Goal: pick, from 13 crystals that contain lead, a crystal with an elastic constant C44 of 70.4 GPa within 2.0 GPa. The elastic constant C44 comes from PBEsol runs in CP2K 2026.2, one candidate at a time. For each candidate, the formation energy is known from earlier calculations and appears in the following table.

| candidate | structure | formation energy (eV/atom) |
|---|---|---|
| SnPb4Se5 | I4/mmm | -0.534 |
| ZnPbS2 | R-3m | -0.494 |
| SnPbPCl | R3m | -0.453 |
| GePbTeSe | P4/mmm | -0.203 |
| Sc2Pd2Pb | P4/mbm | -0.781 |
| KPb2Br5 | I4/mcm | -1.322 |
| Zn2PbN2 | P-3m1 | 0.277 |
| SrPbO3 | cubic perovskite | -1.598 |
| ZrPb2O6 | P-3m1 | -1.588 |
| Ca3La3CdPb | R-3m | -0.210 |
| PbZrO3 | cubic perovskite | -2.492 |
| SiPb3 | P3m1 | 0.452 |
| SnPb4Te5 | I4/mmm | -0.368 |

Earlier results show a trend within crystals that contain lead. A higher formation energy mostly comes with a lower elastic constant C44, which points to the next candidate. The first calculation, for Sc2Pd2Pb, returns an elastic constant C44 of 38.2 GPa. The result falls short of the target. We move to a lower formation energy and take SrPbO3 (-1.598 eV/atom), which yields 47.7 GPa. That is too low, so the next candidate has a lower formation energy: PbZrO3, at -2.492 eV/atom. It gives 69.1 GPa. This crystal meets the target of 70.4 GPa, so the search ends after three runs.